Aim: find the pressure at which LiNbO3 (R3c) has an elastic constant C11 of 282.3 GPa, within 4.0 GPa. Calculations with PBEsol in VASP 6.6.1. Runs can be set up at 0, 4, 8 and 16 GPa. Intermediate settings are not possible.

Run 1, at 4 GPa, gives 228.1 GPa.

The value is below the target, and the direction is not yet known. Second run at 16 GPa gives 281.6 GPa.

That meets the target 282.3 GPa within tolerance. Search stopped after two runs.